The aim is to find the biaxial strain in the (001) plane that brings the volume per atom of GaAlP2 (P-4m2) to 21.709 Å³ within 0.020 Å³, using RPBE calculations performed in GPAW 26.7.0. The available runs are restricted to the settings 0, +0.5, +1 and +1.5 %.

A first calculation at +1 % gives 21.815 Å³. As the current value is too high and stretching a crystal usually gives it more volume, the search moves to 0 %. The result there is 21.579 Å³. From the last two runs, a linear estimate puts the target at approximately +0.55 %. The next run is therefore at +0.5 %, the nearest setting available, and gives 21.698 Å³. The value is within the tolerance of the target, so the search stops here, after three runs in total.